At which pressure does the minimum optical phonon frequency of Lu3YNi4Sb4 (P-43m) reach 96.3 cm⁻¹, within 0.5 cm⁻¹? We answer this with PBEsol calculations in the unnamed code. Keep in mind that runs exist for 0, 3, 6, 9 and 12 GPa only.

Starting at 9 GPa, we obtain 94.1 cm⁻¹. This value is below the target. With only one point, the direction is not yet clear, so we try 3 GPa next and get 89.1 cm⁻¹. Fitting a straight line through the last two runs gives about 11.6 GPa for the target. The next run is therefore at 12 GPa, the nearest available setting, and gives 96.4 cm⁻¹. The result is within the tolerance, and the search is finished after three runs.